Films with (11-20) faces screened for a target surface energy

Which of 13 films with (11-20) faces has a surface energy of 0.8 J/m², within 0.1 J/m²? We calculate the surface energy for one candidate at a time. Each run uses PET-MAD-S 1.6 in UPET. Earlier calculations give the mean nearest-neighbour distance of every candidate. These values are listed below.

```
candidate         crystal structure    film  mean nearest-neighbour distance (Å)
Si2GeC(11-20)                   R3m   5.3 Å                                1.983
Al2GaAs2P(11-20)               P3m1   7.9 Å                                2.383
HfTiN2(11-20)                 P-6m2   6.0 Å                                2.054
BeTe(11-20)                wurtzite  16.0 Å                                2.419
GePb2C(11-20)                   R3m   4.0 Å                                2.316
TiSiC2(11-20)                   R3m   9.6 Å                                1.888
GaAlN2(11-20)                   R3m   4.7 Å                                1.829
NbSiC2(11-20)                P6_3mc   4.8 Å                                1.869
MgZn4SeS4(11-20)                R3m   3.9 Å                                2.262
AlIn3N4(11-20)                 P3m1   3.4 Å                                1.946
Cr2CO(11-20)                  P-6m2   6.8 Å                                1.938
TaNbC(11-20)                   P3m1   6.2 Å                                2.110
Al4AsP3(11-20)                  R3m   3.9 Å                                2.305
```

The choice is guided by earlier results for films with (11-20) faces. In those, the mean nearest-neighbour distance and the surface energy mostly move in opposite directions. A larger mean nearest-neighbour distance therefore points to a lower surface energy.

The first calculation is for NbSiC2(11-20). It gives 2.0 J/m². Too high. We move to a larger mean nearest-neighbour distance and choose TaNbC(11-20) (2.110 Å). The result is 3.6 J/m². The value for TaNbC(11-20) is further from the target than before. The mean nearest-neighbour distance alone does not decide the outcome. We keep searching. We are above the target. Next is BeTe(11-20), with a larger mean nearest-neighbour distance of 2.419 Å. Its result is 0.4 J/m². Draw a straight line through the last two points. It meets the target at a mean nearest-neighbour distance of about 2.380 Å. We take Al2GaAs2P(11-20), with 2.383 Å, which gives 0.8 J/m². The value agrees with 0.8 J/m² within the tolerance. So this crystal is the one we wanted.